## Ti (P6/mmm): finding the biaxial strain in the (0001) plane that gives the wanted basal-plane Drude plasma energy

Goal: a basal-plane Drude plasma energy of 3.557 eV for Ti (P6/mmm), within 0.020 eV, by adjusting the biaxial strain in the (0001) plane. Calculations: PBEsol, the unnamed code. The only settings available for runs are -1.5, -1, -0.5 and 0 %.

First run: 0 %, result 3.272 eV.

The next run uses -1 % and gives 3.546 eV. I chose it because the first run, made at the extreme setting, gave a result that was too low, so only settings on one side were left.

That is within the tolerance, so the search ends here.